The question is which of 9 crystals that contain magnesium has a band gap of 1.697 eV, within 0.070 eV. The band gap is calculated with r2SCAN in the unnamed code, one candidate at a time.

Input data: the mean nearest-neighbour distance of each candidate, from earlier calculations.

| candidate | structure | mean nearest-neighbour distance (Å) |
|---|---|---|
| MgZnSi | half-Heusler | 2.6246 |
| MgZn3O4 | R3m | 1.9687 |
| Mg4ZnCd2O7 | Cm | 2.0927 |
| MgZr2PbS6 | Pmm2 | 2.4465 |
| Sr3MgSi8 | R32 | 2.6171 |
| MgCu2SnSe4 | I-42m | 2.4612 |
| MgSiSbAs | I2_12_12_1 | 2.5007 |
| Mg3ZnO4 | Pmmm | 2.1019 |
| Mg2AlIn | P2/m | 3.0222 |

Among crystals that contain magnesium, a larger mean nearest-neighbour distance mostly goes with a smaller band gap. Earlier results show this. The search uses it as a guide. The first calculation is for Mg3ZnO4. The result is 3.763 eV. Too high. The next pick is MgZnSi, whose mean nearest-neighbour distance is larger, at 2.6246 Å. It gives 0.000 eV. The last two results define a straight line. It reaches the target near a mean nearest-neighbour distance of 2.3889 Å. MgZr2PbS6 is the nearest candidate left, at 2.4465 Å. It gives 1.832 eV. A linear estimate from the last two results gives a mean nearest-neighbour distance of about 2.4596 Å. The closest remaining candidate is MgCu2SnSe4, with 2.4612 Å. Its result is 0.224 eV. After four runs, the search is closed without a result. By the guiding rule and the values obtained, the wanted crystal should have a mean nearest-neighbour distance between 2.4465 Å and 2.4612 Å. No remaining candidate has a mean nearest-neighbour distance in that range. The nearest value came from MgZr2PbS6, at 1.832 eV.